## Searching crystals of space group Pm-3m for a target longitudinal speed of sound

Question: which of 15 crystals of space group Pm-3m reaches a longitudinal speed of sound of 7.8 km/s, within 0.2 km/s? Candidates are taken one by one and calculated with PET-MAD-S 1.6 in UPET. The mean atomic mass of each candidate is already known and is listed below.

| candidate | mean atomic mass (u) |
|---|---|
| CaSn3Te4 | 113.33 |
| Y3InP4 | 63.18 |
| Sc3InN4 | 38.21 |
| Zn3SnTe4 | 103.16 |
| Y3TlP4 | 74.37 |
| Y3PbC | 97.19 |
| CaB6 | 14.99 |
| Y3GaP4 | 57.54 |
| BaSr3S4 | 66.05 |
| CsK3F4 | 40.77 |
| V4N3O | 32.72 |
| CaSn3Se4 | 89.01 |
| In4CN3 | 64.16 |
| Ge | 72.63 |
| Y3AlP4 | 52.20 |

For crystals of space group Pm-3m, earlier results suggest that mean atomic mass and longitudinal speed of sound move in opposite directions: a higher mean atomic mass usually means a lower longitudinal speed of sound. This is how the candidates are chosen.

1. We start with Zn3SnTe4. Its longitudinal speed of sound comes out as 3.8 km/s.
2. Too low, so a lower mean atomic mass is wanted next. CsK3F4, with 40.77 u, gives 4.2 km/s.
3. Since the value lies below the target, we take CaB6, whose mean atomic mass is lower at 14.99 u. Its result is 10.3 km/s.
4. A straight line through the last two results puts the target at a mean atomic mass of about 25.56 u. Of the crystals left, V4N3O comes nearest, at 32.72 u, and gives 7.8 km/s.

Since this lies within the tolerance, the search ends with this crystal.